A crystal with the wanted effective hole mass among crystals of four elements

Which of the 13 crystals of four elements has an effective hole mass of 1.755 mₑ, give or take 0.060 mₑ? I checked one candidate at a time with PBE calculations in CP2K 2026.2. Relaxation of the structures was done earlier, with PBEsol.

Earlier calculations already give the band gap of every candidate, listed below.

\begin{tabular}{lrr}
\hline
candidate & structure & band gap (eV) \\
\hline
Al4In3As4P3 & R3m & 0.86 \\
Al2Ga3InN6 & P31m & 2.17 \\
Cs4SnPb3F12 & Im-3m & 2.19 \\
Mn2ZnCdTe4 & Cm & 0.32 \\
TaNbAl2O8 & Imm2 & 2.29 \\
Sr2HfPbO6 & Fm-3m & 2.80 \\
Cs2SnPbI6 & P4/m & 0.74 \\
RbInBrCl & P4mm & 2.56 \\
LaSc2GaO6 & R3 & 4.48 \\
La3YAl4O12 & Im-3m & 3.22 \\
LaTaS2O2 & R-3m & 0.45 \\
LaGa2FeO6 & I-42m & 0.68 \\
MgZnCd2Te4 & P222\_1 & 1.27 \\
\hline
\end{tabular}

To choose, I relied on what earlier results show for crystals of four elements: where the band gap is larger, the effective hole mass is mostly larger too. The first candidate was MgZnCd2Te4, and its effective hole mass came out as 0.227 mₑ. With the result too low, LaSc2GaO6 came next because of its larger band gap (4.48 eV). It gave 1.782 mₑ. Since this is within the tolerance, this crystal is the answer, found after two runs.